The question is which pressure gives ZnNiSn2 (P-3m1) a Fermi velocity of 8.88 ×10⁵ m/s, to within 0.03 ×10⁵ m/s. I answered it with PBEsol calculations in GPAW 26.7.0. Runs are only available at 0, 2.5, 5 and 7.5 GPa.

First run at 5 GPa, result 9.34 ×10⁵ m/s. Too high. With one point the direction is unclear, so a second run at 0 GPa gives 8.90 ×10⁵ m/s. Close enough to 8.88 ×10⁵ m/s, so that ends the search after two runs.